Here is our question. At which biaxial strain in the (111) plane does the mean nearest-neighbour distance of ScSe (rock salt) reach 2.7106 Å, within 0.0010 Å? We answer it with rSCAN calculations in VASP. Only the following settings can be chosen for a run: -4.5, -3, -1.5 and 0 %.

Let us start with 0 %. The result is 2.7308 Å. The current value is too high. Here the physics helps, since stretching a crystal usually moves its atoms apart. The next setting is therefore -3 %. It gives 2.7106 Å. We have hit the target within the tolerance. The search is over.